Searching crystals that contain iron for a wanted density

Here is the question. Which of these 12 crystals that contain iron has a density of 4.09 g/cm³, within 0.40 g/cm³? We calculate the density one candidate at a time, with PBE in VASP 6.6.1. The mean atomic mass is available for all candidates. Here are the values:

```
candidate	structure	mean atomic mass (u)
LaFeS3	R3m	58
FeNiB2	Amm2	34
Fe2Co2Pd3	I4mm	78
Sr2FeNiO6	P4/mmm	39
FeBrCl	P4/nmm	57
Fe3SiSn	R3m	63
Fe5Pt2Ru	Cmmm	96
Fe2Ni2PdPt3	Pmm2	115
FeCoPt2	I-4m2	126
MgFeO3	R-3	26
SrCaTiFeO6	F-43m	33
FeNi	P4/nmm	57
```

We can lean on earlier results for crystals that contain iron. In those, the density is mostly higher where the mean atomic mass is higher. So we pick candidates with that in mind. The first candidate is FeNi. Its density comes out at 8.43 g/cm³. That is too high. So we want a crystal whose mean atomic mass is lower. We take MgFeO3, with a mean atomic mass of 26 u. It gives 4.38 g/cm³. This is close enough to 4.09 g/cm³. So this crystal is the one we wanted.